Out of 12 crystals of space group R-3m that contain oxygen, which one has a c-axis lattice thermal conductivity at 300 K of 2.9 W/(m K), within 0.5 W/(m K)? We calculate c-axis lattice thermal conductivity at 300 K one candidate at a time with PBEsol in Quantum ESPRESSO.

Earlier calculations give us the transverse speed of sound for each candidate, listed here:

```
candidate  transverse speed of sound (km/s)
KYO2                                  3.585
LiAlO2                                5.622
RbTlO2                                1.918
NaCoO2                                4.300
NaTlO2                                2.295
NaRhO2                                3.384
AlCuO2                                4.029
YOF                                   3.565
NaScO2                                4.603
KTlO2                                 2.139
LaOF                                  2.946
CaMgO2                                4.970
```

So to pick the next candidate, we lean on what earlier results show for crystals of space group R-3m that contain oxygen: those with a higher transverse speed of sound mostly have a higher c-axis lattice thermal conductivity at 300 K. The first candidate is NaScO2, which gives 5.9 W/(m K). The value being too high, the search turns to NaCoO2, which has a lower transverse speed of sound (4.300 km/s). Its calculated value is 13.1 W/(m K). So NaCoO2 took us further from the target, even though transverse speed of sound said otherwise. Transverse speed of sound is only a rough guide, and the search continues. Since the result is above the target, we pick KYO2 with its lower transverse speed of sound of 3.585 km/s. That gives 4.3 W/(m K). From a straight line through the last two results, the target sits at about 3.471 km/s in transverse speed of sound. Nearest of the remaining candidates is NaRhO2 (3.384 km/s), which gives 7.8 W/(m K). So NaRhO2 took us further from the target, even though transverse speed of sound said otherwise. Transverse speed of sound is only a rough guide, and the search continues. Since the result is above the target, we pick NaTlO2 with its lower transverse speed of sound of 2.295 km/s. That gives 3.6 W/(m K). The linear estimate from the last two results says transverse speed of sound should be about 2.113 km/s. We take KTlO2, with 2.139 km/s, the closest left, and get 3.0 W/(m K). So the search stops here: this crystal is the one, found after six runs.